### Matching a wanted effective electron mass among crystals that contain selenium

Which of 10 crystals that contain selenium has an effective electron mass of 0.367 mₑ, within 0.020 mₑ? We calculate the effective electron mass for one candidate at a time, with PBE+D3(BJ) in VASP. For each candidate, the minimum direct gap comes from earlier calculations. They are listed here.

| candidate | minimum direct gap (eV) |
|---|---|
| Sb4Se5S (Pmn2_1) | 0.8 |
| MgIn2Se4 (R-3m) | 0.4 |
| Ga6Te2Se3S (Cm) | 0.6 |
| BiSeS (C2/m) | 0.9 |
| YAgTeSe (R3m) | 1.7 |
| Bi2Sb2Te2Se3S (Pm) | 0.6 |
| Bi2Sb2Te2SeS3 (Cm) | 0.5 |
| MoTeSe (P-3m1) | 1.3 |
| Sn3SeS5 (R3) | 1.3 |
| W3MoTe2Se6 (Pm) | 0.9 |

For crystals that contain selenium, earlier results point one way. When the minimum direct gap is larger, the effective electron mass is mostly larger too. That helps decide which candidate to try.

First up is W3MoTe2Se6, with an effective electron mass of 0.575 mₑ. The result is above the target. We turn to a crystal with a smaller minimum direct gap: Ga6Te2Se3S, at 0.6 eV. Its result is 0.138 mₑ. A linear estimate points to a minimum direct gap near 0.8 eV. The nearest remaining candidate is Sb4Se5S, with 0.8 eV. Its result is 0.381 mₑ. That is close enough to 0.367 mₑ. The search among the crystals ends here.